Calculations with LAK in VASP are used to search 11 crystals of space group P3m1 for one whose minimum direct gap comes to 0.81 eV, allowing a deviation of 0.10 eV, with one candidate calculated at a time. The table below gives the mean nearest-neighbour distance of the candidates, taken from earlier calculations.

| candidate | mean nearest-neighbour distance (Å) |
|---|---|
| Y3Al2BN6 | 1.93 |
| Pb2TeSe | 3.02 |
| GeC | 2.00 |
| SiGe7 | 2.48 |
| SnC | 2.21 |
| Cd2TeSe | 2.76 |
| ZnSiN2 | 1.78 |
| SiC | 1.89 |
| Zn3CdSe2S2 | 2.43 |
| Si5Ge3 | 2.40 |
| SiGe5 | 2.47 |

For crystals of space group P3m1, earlier results indicate that a larger mean nearest-neighbour distance mostly comes with a smaller minimum direct gap. This relation is used to direct the search. The search begins with Zn3CdSe2S2, whose minimum direct gap comes out as 2.06 eV. The result is too high, so a candidate with a larger mean nearest-neighbour distance is needed, and Cd2TeSe, at 2.76 Å, gives 0.74 eV. This is accordingly the crystal that the search set out to find.